Search over pressure for a target minimum direct gap of YGaIn2N4 (Pm)

Calculations with HSE06@PBE, performed in GPAW, were used to establish at which pressure the minimum direct gap of YGaIn2N4 (Pm) came to 1.691 eV within a tolerance of 0.009 eV. These calculations were performed on structures relaxed in advance with r2SCAN. Runs were possible only at the following settings: 0, 1.5, 3 and 6 GPa.

Starting at 0 GPa, the calculation gave a value of 1.650 eV. Because the opening run sat at an extreme of the range and its result fell short of the target, the search continued from the one side left open. Setting 1.5 GPa was tried next and yielded 1.695 eV.

The run at 1.5 GPa gave 1.695 eV, which met the target of 1.691 eV, so the search concluded after two runs. From interpolation between the results, the value of 1.691 eV itself would be obtained at roughly 1.37 GPa.